### Selecting from crystals of space group I4/m by minimum direct gap

Which of 8 crystals of space group I4/m has a minimum direct gap of 4.45 eV, within 0.04 eV? The minimum direct gap is calculated for one candidate at a time with HSE06 in VASP. The structures used here are those obtained from an earlier relaxation with PBE. The mean atomic mass of each candidate is already known and is listed below.

| candidate | mean atomic mass (u) |
|---|---|
| Sr2ZrHfO6 | 54.09 |
| B2Te5 | 94.23 |
| Sr2ScNbO6 | 40.91 |
| Ca2ScNbO6 | 31.40 |
| Sr2ZrTiO6 | 41.03 |
| Sr2HfTiO6 | 49.76 |
| PbTiO3 | 60.61 |
| TiSnPb2O6 | 67.70 |

Previous calculations on crystals of space group I4/m show that a smaller minimum direct gap is mostly found together with a higher mean atomic mass. The next candidate is chosen with this in mind. For the first candidate, Sr2ZrTiO6, the minimum direct gap comes out as 4.14 eV. The result is too low, so a crystal with a lower mean atomic mass is taken next: Ca2ScNbO6, with a mean atomic mass of 31.40 u. It gives 4.74 eV. From the last two results, a straight line indicates a mean atomic mass of roughly 36.05 u. Sr2ScNbO6, whose mean atomic mass of 40.91 u is nearest among those left, gives 4.51 eV. For the target of 4.45 eV, the mean atomic mass should lie between 40.91 u and 41.03 u, according to the results obtained and the rule applied throughout the search. No untried candidate falls within that window, and the search therefore ends here without a result. The closest value, 4.51 eV, was found for Sr2ScNbO6.